Goal: find the pressure that brings the mean nearest-neighbour distance of Ge2SeS (R-3m) to 2.725 Å, give or take 0.004 Å. Method: PBE, code: SIESTA. Calculations can be done at 0, 2, 4 and 6 GPa, and at no other setting.

The first run, at 0 GPa, gives 2.779 Å. Our last value was too high, and since pressure usually brings the atoms closer together, we know where to look next. The run at 2 GPa gives 2.751 Å. A linear estimate from the last two runs points to about 3.9 GPa. We run at the closest available setting, 4 GPa, and get 2.723 Å. That is within the tolerance, so the search ends here.